# Target bulk modulus in crystals of two elements

Goal: a bulk modulus of 38.4 GPa, within 5.0 GPa, among 15 crystals of two elements. Method PBEsol, program unnamed, one crystal per run. Known values of volume per atom from previous calculations, per candidate:

```
candidate    structure  volume per atom (Å³)
AlMo3             Immm                15.101
YZn2       cubic Laves                18.272
CuAg7            Fm-3m                16.066
GaP           wurtzite                20.099
Lu5Sn3        P6_3/mcm                25.373
AlFe7           I4/mmm                11.058
CdTe          wurtzite                34.175
MnNi         CsCl type                11.802
ThSi2           P6/mmm                19.907
In3Rh2           P-3m1                18.869
Ag5Sn               C2                17.587
ZrFe2      cubic Laves                13.814
TiTa              Cmmm                17.037
LaAg2           P6/mmm                23.339
Ta2S5             Cmmm                23.818
```

The choice of candidates relies on earlier results for crystals of two elements, in which a larger volume per atom has mostly come with a lower bulk modulus. First candidate: YZn2. Bulk modulus: 77.8 GPa. Too high, so the search moves to a larger volume per atom. LaAg2, with 23.339 Å³, gives 60.1 GPa. Above target. The next candidate, Ta2S5, has a larger volume per atom of 23.818 Å³ and returns 81.2 GPa. Against the heuristic: Ta2S5 is further from the target. Volume per atom is not all that counts. Continuing. A larger volume per atom is sought next because the value is too high, and Lu5Sn3, with a volume per atom of 25.373 Å³, gives 73.8 GPa. From the last two results, linearly, target at volume per atom ≈ 32.812 Å³. CdTe comes closest with 34.175 Å³ and gives 41.1 GPa. Accepted as the crystal looked for. Total: five runs.